# AlGaInN3 (P3m1) and the biaxial strain in the (0001) plane needed for a target mean nearest-neighbour distance

This search asks which biaxial strain in the (0001) plane gives AlGaInN3 (P3m1) a mean nearest-neighbour distance of 1.9670 Å, to within 0.0009 Å. Each step is a PBE calculation in GPAW 26.7.0. Each candidate setting must come from this list: -2.4, -1.6, -0.8 and 0 %.

At 0 %, the calculation returns 1.9695 Å. So far the result is too high, and physics points the way: stretching a crystal usually moves its atoms apart. The search therefore tries −0.8 % and obtains 1.9652 Å. The search ends without a match. Settings −0.8 % and 0 % sit next to each other and their results enclose the target of 1.9670 Å, but each falls outside the tolerance. The best available is −0.8 %, giving 1.9652 Å. Interpolating linearly between the two puts the target at roughly −0.47 %.